Finding the biaxial strain in the (001) plane that gives CoPt3Ge4 (Pm) the wanted density

At which biaxial strain in the (001) plane does the density of CoPt3Ge4 (Pm) reach 12.41 g/cm³, within 0.02 g/cm³? I answer this question with r2SCAN calculations in VASP 6.6.1. For this question, I am limited to 0, +0.75, +1.5 and +2.25 %.

The first run, at 0 %, gives 12.54 g/cm³.

My result is too high at this point. Since stretching a crystal usually lowers its density, the next setting should be +0.75 %. It gives 12.45 g/cm³.

The last step went the right way but not far enough, so I go further, to +1.5 %. It gives 12.35 g/cm³.

Between the neighbouring settings +0.75 % and +1.5 % the result passes 12.41 g/cm³, but neither of them comes within the tolerance. Of the two, +0.75 % is closer, giving 12.45 g/cm³. If I draw a straight line between them, it meets the target at roughly +1.05 %.